Finding the share of Al replaced by Co that gives AlN (zinc blende) its desired lattice parameter a

The aim here is to find the share of Al replaced by Co at which AlN (zinc blende) attains a lattice parameter a of 4.403 Å, to within 0.001 Å. The answer comes from calculations with PET-OMat-S, run in UPET. Within this study, a crystal can be computed at 0, 3.7, 6.25 and 12.5 % only.

The search begins at 3.7 %, where the result is 4.407 Å. Because the value is above the target and its trend is not yet known, the next run is placed at 6.25 %. It gives 4.410 Å. A straight line through the last two runs reaches the target at about 0.3 %. The nearest available setting is 0 %, which gives 4.402 Å. That is close enough to the target of 4.403 Å, so the search stops after three runs.